Finding the biaxial strain in the (0001) plane that gives ZnHgS2 (P3m1) a chosen in-plane stress

In this search, the setting that changes is the biaxial strain in the (0001) plane, and the goal is an in-plane stress of -1.83 GPa for ZnHgS2 (P3m1), within 0.20 GPa. All runs use LDA in VASP 6.6.1. Only the following settings can be computed: -1.6, -0.8, +0.8 and +1.6 %.

We begin at -0.8 %, which gives -0.89 GPa.

With the current result too high, physics offers a clear hint: more stretching needs more tensile stress. Following that hint, the search moves to -1.6 %, which gives -1.80 GPa.

The target of -1.83 GPa has now been reached closely enough, and the search finishes after two runs.